The question here is which of 14 films with (110) faces has an electron affinity of 1.45 eV, within 0.10 eV. The electron affinity is calculated one candidate at a time with HSE06 in VASP. A separate method, PBEsol, was used to relax the crystal structures before these calculations were made.

From previous calculations, the band gap is known for all of the candidates. These values are collected in the table.

<table>
<tr><th>candidate</th><th>crystal structure</th><th>film</th><th>band gap (eV)</th></tr>
<tr><td>YScN2(110)</td><td>P4/mmm</td><td>9.4 Å</td><td>1.065</td></tr>
<tr><td>CdS(110)</td><td>zinc blende</td><td>8.2 Å</td><td>2.749</td></tr>
<tr><td>InCuSe2(110)</td><td>I-42d</td><td>4.1 Å</td><td>2.152</td></tr>
<tr><td>BAs(110)</td><td>–</td><td>12 Å, As at the surface</td><td>0.875</td></tr>
<tr><td>ZnTe(110)</td><td>zinc blende</td><td>17.2 Å</td><td>2.549</td></tr>
<tr><td>ZnSe(110)</td><td>zinc blende</td><td>12.0 Å</td><td>2.888</td></tr>
<tr><td>LiTeH(110)</td><td>Pmc2_1</td><td>11.2 Å</td><td>3.257</td></tr>
<tr><td>YbH2(110)</td><td>Pnma</td><td>5.9 Å</td><td>3.716</td></tr>
<tr><td>InSb(110)</td><td>zinc blende</td><td>13.8 Å</td><td>1.173</td></tr>
<tr><td>GaAgSe2(110)</td><td>I-42d</td><td>8.4 Å</td><td>2.378</td></tr>
<tr><td>MgScGa(110)</td><td>–</td><td>9 Å, Sc at the surface</td><td>0.414</td></tr>
<tr><td>BP(110)</td><td>zinc blende</td><td>19.2 Å</td><td>1.119</td></tr>
<tr><td>Cu5Cl3F2(110)</td><td>–</td><td>9 Å, F at the surface</td><td>2.100</td></tr>
<tr><td>CdTe(110)</td><td>zinc blende</td><td>11.6 Å</td><td>2.144</td></tr>
</table>

Earlier results for films with (110) faces show that those with a larger band gap mostly have a lower value of the electron affinity. This was used to guide the choice of candidates.

Starting with BP(110), the electron affinity comes out as 4.81 eV. This is too high, so the next candidate has a larger band gap: LiTeH(110), with 3.257 eV. It gives 2.27 eV. Since the result is above the target, a crystal with a larger band gap is chosen next. This is YbH2(110), whose band gap is 3.716 eV, and it gives 1.38 eV. The result is within the tolerance, which means this crystal is the answer, found after three runs.